Among 11 crystals that contain samarium, the aim is to find a crystal with a maximum zone-centre phonon frequency without LO shift of 147 cm⁻¹, within 20 cm⁻¹. The calculations use PET-OMat-S in UPET 0.3.1 and treat one candidate at a time. The table below collects the volume per atom of the candidates, as found in earlier calculations.

```
candidate          structure  volume per atom (Å³)
SmPTe                 P4/nmm                  25.0
Sm2NiSnO6             P4/mmm                  12.7
SmAuO3      cubic perovskite                  14.1
Sr2SmIn              Heusler                  37.4
SmTe               NiAs type                  31.6
SmTi2AlN              P4/mmm                  17.2
SmAgO3      cubic perovskite                  13.3
SmNi2Si3              P6/mmm                  14.5
LaSmNi2Rh2              Imm2                  17.4
Sm2AgAuSb4             P-4m2                  25.2
LaSmCu2Rh2              Imm2                  18.2
```

Since earlier results for crystals that contain samarium show that those with a larger volume per atom mostly have a lower maximum zone-centre phonon frequency without LO shift, the volume per atom of each candidate offered a guide to where its maximum zone-centre phonon frequency without LO shift would lie.

1. Sr2SmIn is calculated first. Its maximum zone-centre phonon frequency without LO shift is 105 cm⁻¹.
2. This is below the target, and SmTe is chosen next for its smaller volume per atom of 31.6 Å³. It yields 140 cm⁻¹.

This crystal is the one that was looked for, and the search ends after two runs.